Sought here is the biaxial strain in the (100) plane that gives Hf3TiO8 (P2/m) a volume per atom of 12.337 Å³ within 0.007 Å³. The values come from PBE in Quantum ESPRESSO 7.5. Sampling is restricted to -0.5, 0, +0.5 and +1 %, with nothing in between.

At +1 %, the first run gives 12.382 Å³. It is known that stretching a crystal usually gives it more volume. With the current value too high, that points to +0.5 %, and the run there gives 12.333 Å³. The target of 12.337 Å³ is met within the tolerance, and the search is complete after two runs. By interpolation, the setting for exactly 12.337 Å³ is roughly +0.541 %.